### The density of crystals of space group C2/c: a screening study

The task is to find, among 12 crystals of space group C2/c, a crystal with a density of 5.450 g/cm³, within 0.300 g/cm³. Candidates are calculated one at a time with PET-MAD-S 1.6 in UPET.

Known values of mean atomic mass for all candidates are given below.

\begin{tabular}{lr}
\hline
candidate & mean atomic mass (u) \\
\hline
RhRu2 & 101.7 \\
ZrTa2C3 & 81.5 \\
Li2HfO3 & 40.1 \\
SbSe2 & 93.2 \\
SrSe2C2N2 & 42.5 \\
TiNb2N3 & 45.9 \\
Hg2As3I & 125.5 \\
Ag2PbO2 & 91.0 \\
Mg2SeS & 39.9 \\
Sc3GaN4 & 32.6 \\
TiSiGe & 49.5 \\
BiO2 & 80.3 \\
\hline
\end{tabular}

In earlier results for crystals of space group C2/c, the density is mostly higher when the mean atomic mass is higher. This relation is used to select the next candidate.

1. The first candidate is ZrTa2C3, with a calculated density of 11.552 g/cm³.
2. Since the value exceeds the target, a crystal with a lower mean atomic mass is chosen next. This is Sc3GaN4, at 32.6 u, which gives 4.966 g/cm³.
3. The linear estimate from the last two results is a mean atomic mass of about 36.2 u. Mg2SeS, with 39.9 u, is the nearest remaining candidate. Its result is 3.471 g/cm³.
4. The result for Mg2SeS moved away from the target, contrary to the working rule, so the mean atomic mass does not determine the outcome alone. The search continues. Since the value falls short of the target, a crystal with a higher mean atomic mass is chosen next. This is TiSiGe, at 49.5 u, which gives 5.547 g/cm³.

The search ends here, since this crystal meets the target within the tolerance.